Among 8 films that contain scandium, the one sought has a band gap of 0.974 eV, allowing 0.100 eV. Its band gap is obtained candidate by candidate with LDA in the unnamed plane-wave code.

Earlier calculations give the mean nearest-neighbour distance of each candidate, as listed below.

| candidate | crystal structure | film | mean nearest-neighbour distance (Å) |
|---|---|---|---|
| Sc2SeS2(100) | I-4m2 | 7.5 Å | 2.450 |
| ScInCdO4(11-20) | R3m | 3.4 Å | 2.020 |
| La2YScO6(010) | Cm | 5.6 Å | 2.128 |
| Y2ScInN4(11-20) | R-3m | 6.7 Å | 2.135 |
| YSc2In2N5(010) | Imm2 | 9.2 Å | 2.232 |
| ScN(001) | rock salt | 11.3 Å | 2.165 |
| CaScGe2(001) | – | 8 Å, Sc at the surface | 2.704 |
| ScInO3(0001) | R-3 | 9.5 Å | 2.038 |

Within films that contain scandium, earlier results link a larger mean nearest-neighbour distance to a smaller band gap in most cases, which guides the choice of candidates. The first candidate is ScInO3(0001), with a band gap of 3.021 eV. Too high a value calls for a larger mean nearest-neighbour distance. The candidate Sc2SeS2(100), with 2.450 Å, is calculated next and gives 0.425 eV. With the result too low, YSc2In2N5(010) is chosen for its smaller mean nearest-neighbour distance of 2.232 Å. It returns 0.940 eV. This is the crystal the search was looking for, found after three runs.